A search is made among 8 crystals of two elements for a band gap of 6.866 eV, within 0.100 eV. One candidate at a time is calculated, with SG4 in VASP 6.6.1. The crystal structures had been relaxed with a different method, r2SCAN+D3(BJ), before these calculations.

Each candidate's mean atomic mass is known from the start. The values are as follows.

| candidate | mean atomic mass (u) |
|---|---|
| PtTe (R-3m) | 161.34 |
| CS2 (Pbcn) | 25.38 |
| PtS2 (CdI2 type) | 86.40 |
| Se2C (Pbcn) | 56.65 |
| Te2C (Pbcn) | 89.07 |
| PtSe (R-3m) | 137.03 |
| ZrS2 (CdI2 type) | 51.78 |
| CO2 (Pbcn) | 14.67 |

Earlier results for crystals of two elements show that those with a higher mean atomic mass mostly have a smaller band gap. This was used to guide the choice. The search starts with Se2C, for which a band gap of 2.051 eV is obtained. Too low. Next comes CO2, whose mean atomic mass is lower (14.67 u). Result: 6.829 eV. The target of 6.866 eV is met by this crystal. The search is complete after two runs.